**Strain along [001] under uniaxial stress required for a target electronic permittivity in TiO2 (P4_2/mnm)**

This search finds the strain along [001] under uniaxial stress for which TiO2 (P4_2/mnm) reaches an electronic permittivity of 8.18, with a tolerance of 0.01. Runs use PBEsol in VASP 6.6.1. The answer must come from runs at 0, +1, +2 and +3 %, since these are the only settings that can be computed.

Run 1 is at 0 %: 7.96.

The opening run at the end of the available range fell short of the target. With one side excluded, +2 % is tried next. It gives 8.10.

A linear estimate from the last two runs puts the target at about +3.1 %. The run at +3 %, the closest setting, gives 8.18.

With this result inside the tolerance, the search ends. It took three runs.

The table gives every run from the preceding steps, ordered as they were performed.

```
strain (%),electronic relative permittivity
0,7.96
2,8.10
3,8.18
```